Finding the pressure that gives BP (wurtzite) a target volume per atom

The question addressed here is what pressure gives BP (wurtzite) a volume per atom of 11.57 Å³, to within 0.03 Å³. Each step is a calculation with CHGNet 0.3.0, carried out in the chgnet package. The available settings are limited to 0, 2, 4 and 8 GPa.

The first run, at 0 GPa, gives 11.69 Å³.

The value so far is too high. Since pressure lowers the volume per atom, the next run used 4 GPa, which gave 11.44 Å³.

On a straight-line estimate the target falls at about 1.9 GPa, so the next run is at the nearest setting, 2 GPa. It gives 11.58 Å³.

The result falls within the tolerance, which completes the search.